The search covers 8 crystals of four elements. The goal is a minimum direct gap of 1.090 eV within 0.200 eV, calculated for each candidate in turn with PW91 in GPAW. The crystal structures were relaxed with PBEsol before these calculations.

You start from the known mean atomic masses of the candidates, listed below.

```
candidate           mean atomic mass (u)
CaZnCd2O4 (Amm2)                   49.28
BaTi2SnO6 (P4/mmm)                 44.78
Na2MgC2O6 (R-3)                    17.30
Al2Ga2GeO8 (C2/m)                  30.31
Ti2SnPbO6 (P4/mmm)                 51.76
Li2HIO (Pnma)                      31.56
GaInBP3 (P3m1)                     48.05
Cd4SiSnO8 (C2/m)                   51.74
```

Past results for crystals of four elements guide the search. In these crystals a higher mean atomic mass mostly means a smaller minimum direct gap.

The first candidate is Al2Ga2GeO8, and its minimum direct gap comes out as 3.121 eV. The value is too high. Next is BaTi2SnO6, whose mean atomic mass of 44.78 u is higher, and the result is 1.066 eV. That matches the target of 1.090 eV, and the search ends after two runs.